### Which biaxial strain in the (001) plane gives In2CdO4 (Imma) the wanted mean nearest-neighbour distance

To find the biaxial strain in the (001) plane that gives In2CdO4 (Imma) a mean nearest-neighbour distance of 2.1269 Å within 0.0004 Å, I ran PBEsol calculations in VASP. Settings other than -0.75, 0, +0.75 and +1.5 % cannot be run.

I started at -0.75 %, which gives 2.1187 Å. The value so far is too low. Since stretching a crystal usually moves its atoms apart, the next run was +0.75 %, which gave 2.1240 Å. The last two runs give a linear estimate of about +1.57 %. The next run is at +1.5 %, the nearest setting, and gives 2.1268 Å. The result is within the tolerance. The search is finished after three runs.